In this exercise we ask at which share of Pd replaced by Cu the bulk modulus of Pd (fcc) reaches 205.56 GPa, within 3.00 GPa. We answer it with PET-OMAD-S calculations in UPET. Keep in mind that results can be obtained for 0, 25, 50, 75 and 100 % only, so those are the settings we can check.

We start at 50 %. The result is 167.96 GPa. The value is below the target, but a single run does not show the direction. A second run at 25 % gives 179.93 GPa. We moved in the right direction, just not far enough. The next run, at 0 %, gives 205.89 GPa. The result falls within the tolerance, so the search is finished after three runs.

The table below lists every run described above, in the order in which it was made.

<table>
<tr><th>share replaced (%)</th><th>bulk modulus (GPa)</th></tr>
<tr><td>50</td><td>167.96</td></tr>
<tr><td>25</td><td>179.93</td></tr>
<tr><td>0</td><td>205.89</td></tr>
</table>